**Picking a crystal by band gap among crystals that contain selenium**

Using VASP 6.6.1 with r2SCAN, candidates from 12 crystals that contain selenium are calculated one by one until the band gap matches 0.63 eV within 0.09 eV.

Before starting, look at the formation energy of the candidates, which earlier calculations provide:

\begin{tabular}{lrr}
\hline
candidate & structure & formation energy (eV/atom) \\
\hline
Cd7Te3Se3S & Cm & -0.52 \\
Ge3SnTe2Se2 & C2/m & -0.12 \\
Bi4Se3 & R-3m & -0.30 \\
Ca3SeS2 & P-3m1 & -2.41 \\
Zn3SeS2 & Imm2 & -0.93 \\
Li2CrSe2 & P-4m2 & -1.03 \\
GaHgSe2 & R-3m & -0.33 \\
AlGaSe3 & C2/m & -0.77 \\
CdPbSeS & I-4m2 & -0.64 \\
TaSeN & C2/m & -0.86 \\
Cd5SeS4 & Cm & -0.78 \\
Ba3GeSe4 & Pm-3m & -1.64 \\
\hline
\end{tabular}

To pick the next candidate, we use a trend seen in earlier results for crystals that contain selenium: a higher formation energy mostly comes with a smaller band gap.

1. Starting with CdPbSeS, the result is 0.31 eV.
2. Since the result is too low, we pick a crystal with a lower formation energy, namely TaSeN (-0.86 eV/atom), and get 0.60 eV.

The search among the candidates therefore ends with this crystal, whose result lies within the tolerance.